Finding a target effective electron mass among crystals that contain oxygen

PBE+D4 calculations in CP2K are used to find, among 11 crystals that contain oxygen, one with an effective electron mass of 1.005 mₑ. A result within 0.030 mₑ counts as a match. Candidates are calculated one by one. Below is the band gap for every candidate. These values were calculated earlier.

| candidate | structure | band gap (eV) |
|---|---|---|
| CaO2 | I4/mmm | 2.8 |
| LiPH2O2 | C2/m | 5.4 |
| Sr2AlSbO6 | Fm-3m | 1.4 |
| Al2O3 | R3m | 4.2 |
| AgPH2O2 | C2/m | 2.1 |
| In2SiO5 | Pnma | 2.0 |
| KAgO | I4/mmm | 1.5 |
| AlPO4 | P6_3mc | 5.6 |
| Bi2SeO2 | I4/mmm | 0.5 |
| Li2O | antifluorite | 5.0 |
| Ga2SiO5 | Pnma | 3.2 |

The choice is guided by earlier results for crystals that contain oxygen. In these, a larger band gap mostly comes with a larger effective electron mass.

In2SiO5 is calculated first. It gives 0.300 mₑ. This is too low. A crystal with a larger band gap is next: LiPH2O2, with 5.4 eV. It gives 1.018 mₑ. This crystal is the match. The search took two runs.